Which of 12 crystals that contain nitrogen has a density of 5.06 g/cm³, within 0.30 g/cm³? The density was calculated for one candidate at a time with PBE in VASP. Each candidate is listed below together with its known mean atomic mass.

```
candidate,structure,mean atomic mass (u)
Ta2MoN3,P-62m,83
SiGe3Sn2N8,C2,43
InBiN2,R-3m,88
YPd3I2N2,Cc,86
Al8P3N5,P3m1,24
ZrHfN2,P4/mmm,74
AlGa5Sb3N3,P3m1,65
Al2GaInN4,P-4m2,37
Ta2CN,Pmma,97
CrMoN2,R-3m,44
Ga4As3N,R3m,65
GaIn2N3,P3m1,57
```

The selection is guided by earlier results for crystals that contain nitrogen: in these, a higher mean atomic mass mostly goes with a higher density. A first calculation on InBiN2 yields 9.66 g/cm³. As the result exceeds the target, the search moves to a lower mean atomic mass. The next candidate, GaIn2N3 (57 u), yields 6.45 g/cm³. The last two results define a straight line. It reaches the target at a mean atomic mass of about 44 u. Among those left, CrMoN2 is closest, at 44 u, and gives 7.62 g/cm³. With CrMoN2, the result departed from the target despite the rule of thumb. Other factors besides the mean atomic mass evidently play a part, and the search goes on. To lower the result, a candidate with a lower mean atomic mass is needed. Al8P3N5, at 24 u, gives 2.83 g/cm³. Linear estimate from the last two points: target at a mean atomic mass of about 33 u. Closest remaining candidate: Al2GaInN4, at 37 u. Result: 5.04 g/cm³. The value 5.04 g/cm³ obtained for Al2GaInN4 satisfies the target, so no further candidates are calculated.